### Finding a suitable effective hole mass among crystals that contain nitrogen

This page records a search among 12 crystals that contain nitrogen for an effective hole mass of 0.38 mₑ (tolerance 0.06 mₑ). Each candidate was calculated individually with PBE as implemented in SIESTA 5.4.2. The following table lists the minimum direct gap of each candidate, taken from earlier calculations.

| candidate | minimum direct gap (eV) |
|---|---|
| ZnGeN2 (R-3m) | 0.8 |
| Al5BN6 (P3m1) | 4.1 |
| YScN2 (P3m1) | 2.1 |
| Ti3Si3N8 (P-6) | 2.1 |
| Zr2SN2 (P-3m1) | 1.6 |
| Ga4N3F3 (C2) | 1.2 |
| MgCN2 (R-3m) | 4.7 |
| Al2In3BN6 (Cm) | 0.9 |
| ScBN2 (Pna2_1) | 1.9 |
| ScGaN2 (P3m1) | 2.2 |
| ScGaBN3 (P3m1) | 2.3 |
| InBN2 (R3m) | 0.8 |

For crystals that contain nitrogen, earlier results indicate that the effective hole mass is mostly larger where the minimum direct gap is larger. The choice of candidates follows this tendency.

The search begins with Al5BN6, which gives 0.79 mₑ. The next candidate is ScGaBN3, selected for its smaller minimum direct gap of 2.3 eV, since the previous value was too high. Its result is 0.69 mₑ. The value lies above the target. Zr2SN2, whose minimum direct gap is smaller at 1.6 eV, is therefore calculated next and gives 0.42 mₑ. Since the value is within the tolerance, this crystal is identified as the one sought, and no further candidates need to be examined.